### A search of crystals of space group C2/m for a given shear modulus

Among 10 crystals of space group C2/m, one with a shear modulus of 85 GPa, within 5 GPa, is sought. Calculations use PET-OMat-S in UPET 0.3.1, one candidate per run.

Earlier calculations give the mean nearest-neighbour distance for each candidate:

| candidate | mean nearest-neighbour distance (Å) |
|---|---|
| Y2Sc3AlN6 | 2.2226 |
| AgHgPd2 | 2.8514 |
| VReSi4 | 2.5453 |
| Pb2SeS | 3.0354 |
| La2AlFeO6 | 2.0310 |
| Ge6Te3Se2S | 2.8404 |
| Cu3Ru | 2.5048 |
| Ti5Al3N8 | 2.0592 |
| NbAl6W | 2.7035 |
| Ti7C2N5 | 2.1179 |

Earlier results for crystals of space group C2/m mostly pair a larger mean nearest-neighbour distance with a lower shear modulus. The next candidate is chosen on that basis.

The first candidate is Pb2SeS, with a shear modulus of 24 GPa.

The value is too low. VReSi4, whose mean nearest-neighbour distance is smaller at 2.5453 Å, gives 166 GPa.

A straight-line estimate gives a mean nearest-neighbour distance of about 2.8249 Å. Of the remaining candidates, Ge6Te3Se2S at 2.8404 Å is nearest. Result: 32 GPa.

Estimating linearly, the target corresponds to a mean nearest-neighbour distance of about 2.7237 Å. NbAl6W, at 2.7035 Å, is run next and gives 87 GPa.

The target is met within the tolerance, and this crystal ends the search.